At which pressure does the Grüneisen parameter of PdO (P4_2/mmc) come to 1.08, within 0.01? I answered this with PBEsol calculations in VASP 6.6.1. Runs can be done at 0, 5, 10 and 15 GPa and at no other setting.

I started at 15 GPa, which gave 0.81.

Starting from the extreme setting gave a result below the target, so there was only one direction left to go. I moved to 5 GPa, and the result was 1.00.

The last two runs put the target at about 0.8 GPa on a straight line. At 0 GPa, the nearest available setting, I got 1.09.

Since this lies within the tolerance, no further runs were needed. The search took three runs in total.

The runs described above appear in the table below, earliest first.

```
pressure (GPa)  Grüneisen parameter at 300 K
15                                      0.81
5                                       1.00
0                                       1.09
```